The question addressed by these PET-OMAD-S calculations in UPET 0.3.1 is at which share of P replaced by As the transverse speed of sound of LiZnP (half-Heusler) equals 2.9 km/s, within a tolerance of 0.1 km/s. Runs can be performed at 0, 25, 50, 75 and 100 %, and at no settings in between.

Starting from 0 %, the first result is 3.8 km/s.
The opening run sat at one end of the available settings, and the value it produced was too high. The remaining candidates all lie on one side, so 50 % comes next. Its result is 3.3 km/s.
A linear estimate from the last two results places the target near 90 %, so the next run is at 100 %, the closest available setting. It yields 2.9 km/s.
This meets the target of 2.9 km/s within the tolerance, so the search stops after three runs.